At what pressure does the volume per atom of Hf2TeSe2S (P3m1) reach 24.7 Å³, to within 0.1 Å³? We answer this with rev-vdW-DF2 calculations in CP2K. Calculations are available only at 0, 0.5, 1, 1.5 and 2 GPa, so the answer has to be one of these settings.

We begin at 2 GPa and obtain 24.2 Å³.

With the value too low, the relevant fact is that pressure lowers the volume per atom. Accordingly the next run uses 1.5 GPa, giving 24.4 Å³.

Moving in the same direction again, to 1 GPa, gives 24.7 Å³.

This lies within the tolerance, so 24.7 Å³ counts as reached after three runs in total.